The task is to find, among 11 crystals that contain aluminium, one with a band gap of 3.5 eV, within 0.1 eV. Candidates are calculated one by one with PBE in SIESTA 5.4.2.

We start from earlier calculations of the formation energy. The table gives it for every candidate.

```
candidate          formation energy (eV/atom)
Al2InAsP2 (Imm2)                      -0.4691
AlGa2SbP2 (P3m1)                      -0.3366
LuYAl2O6 (P-3m1)                      -3.3419
HfAl3 (I4/mmm)                        -0.4014
Al6BiSbAs4 (C222)                     -0.3222
Sc6AlInN8 (P2/m)                      -1.7116
Al2In (CdI2 type)                      0.1653
AlGaIn2O6 (P-6m2)                     -1.9678
Al5Sb4P (R3m)                         -0.2249
ZrAl2Cu (P4/nmm)                      -0.3275
TaAl4W (Imma)                         -0.0861
```

Earlier results for crystals that contain aluminium show that a higher formation energy mostly goes with a smaller band gap. This guides the choice among these candidates.

HfAl3 is calculated first and gives 0.0 eV.

Too low. Next comes LuYAl2O6, whose formation energy is lower at -3.3419 eV/atom. Its result is 3.5 eV.

This is within the tolerance. The search is complete.